Which of 9 crystals of space group I-4 has an effective electron mass of 0.58 mₑ, within 0.02 mₑ? We calculate the effective electron mass one candidate at a time with LDA in VASP. The table shows the minimum direct gap of every candidate, taken from earlier calculations.

```
candidate   minimum direct gap (eV)
Ga5As4P                         0.8
HfGe5N8                         1.7
BiPS4                           1.2
TiSnS4                          1.1
Ga4Sb2PN                        0.4
Hf5GeN8                         1.6
In2CdTe4                        0.7
AlGaAg2Te4                      0.7
AlGa4As5                        0.8
```

Among crystals of space group I-4, a larger minimum direct gap mostly goes with a larger effective electron mass, according to earlier results. The search uses this to pick candidates.

The search begins with In2CdTe4. Its effective electron mass is 0.08 mₑ.

Too low. We therefore turn to Ga5As4P, whose minimum direct gap is larger at 0.8 eV, and obtain 0.05 mₑ.

This time the rule of thumb fails: Ga5As4P moves the result away from the target. We keep in mind that minimum direct gap is not all that counts and go on. We are below the target and move to a larger minimum direct gap: BiPS4, at 1.2 eV, yields 0.57 mₑ.

The result identifies this crystal as the one sought, which completes the search.